**Share of Bi replaced by Sb required for a target density in GaInBiAs (R3m)**

The question considered is which share of Bi replaced by Sb brings the density of GaInBiAs (R3m) to 6.45 g/cm³, with a tolerance of 0.05 g/cm³. It is answered by LDA calculations in CP2K. The search is restricted to the computed settings, namely 0, 25, 50, 75 and 100 %.

The run at 100 %, the first of the series, gives 5.70 g/cm³. A value that is too low at the outermost setting leaves only one direction open. This was the outcome of the first run, and the search continued with 50 %, which gave 6.21 g/cm³. A straight line through the last two runs reaches the target at about 26 %. The nearest available setting is 25 %, which gives 6.46 g/cm³. This value lies within the tolerance of the target, and the search stops after three runs.